**Choice of share of Se replaced by Te for a required lattice parameter b in PdPtSe2S2 (single layer)**

Task: find the share of Se replaced by Te at which the lattice parameter b of PdPtSe2S2 (single layer) reaches 5.77 Å, within 0.01 Å. Calculations use MACE-MPA-0 in MACE. The calculations cover 0, 25, 50, 75 and 100 %. No other settings are available.

We begin at 0 % and get 5.71 Å. The first run used a setting at the end of the range. Its result was too low. Only settings on one side remain. The next run uses 25 %. It gives 5.74 Å.

A straight line through the last two runs reaches the target at about 50 %. The nearest available setting is 50 %. It gives 5.77 Å. Result accepted: 50 %, with 5.77 Å. Total: three runs.